### Worked solution: a target ionisation energy among films with (010) faces

I search 10 films with (010) faces for an ionisation energy of 5.2 eV, allowing 0.1 eV. One candidate at a time, I compute the ionisation energy with PBE in the unnamed code. Earlier calculations give the band gap of each candidate, as listed below.

| candidate | crystal structure | film | band gap (eV) |
|---|---|---|---|
| Ga3InN4(010) | Cm | 5.0 Å | 0.80 |
| Sc3AlN4(010) | C2/m | 7.8 Å | 0.66 |
| Zr2SO3(010) | – | 10 Å, S at the surface | 2.25 |
| SiSn(010) | Amm2 | 6.4 Å, H-capped | 0.38 |
| SiGeSnN4(010) | P2_1/m | 6.3 Å | 0.63 |
| AlBN2(010) | Pmc2_1 | 20.1 Å | 2.11 |
| Mg2ZnO3(010) | Immm | 8.6 Å | 2.40 |
| Ge2BiSbTe5(010) | Cm | 12.3 Å | 0.58 |
| In4As2PN(010) | Cm | 8.3 Å | 0.77 |
| Sc2TaNbO8(010) | Cmmm | 6.9 Å | 3.03 |

Among films with (010) faces, a larger band gap has mostly gone with a higher ionisation energy in earlier results, and this guides my choice.

The first candidate is Zr2SO3(010). Its ionisation energy is 6.9 eV. To bring the value down I need a smaller band gap, so I calculate In4As2PN(010) (0.77 eV) and find 5.1 eV. That is within tolerance: 5.1 eV for In4As2PN(010). I made two runs to get here.